Finding the biaxial strain in the (010) plane that gives SnSiO4 (Cmmm) a target volume per atom

This page tracks a search for the biaxial strain in the (010) plane that brings the volume per atom of SnSiO4 (Cmmm) to 10.6 Å³ within 0.1 Å³, with each run done in MACE at the MACE-MPA-0 level. The calculations can only be carried out at -1.2, 0, +1.2 and +2.4 %, so the answer has to come from among these settings.

A first run at +1.2 % comes out at 10.4 Å³. Our current value is too low. Physics points the way here: stretching a crystal usually gives it more volume. Following that, we moved to +2.4 % and obtained 10.7 Å³.

With that, the result sits within the tolerance of the target, and the search closes after two runs. Interpolated between the runs, the setting for exactly 10.6 Å³ comes out at about +2.00 %.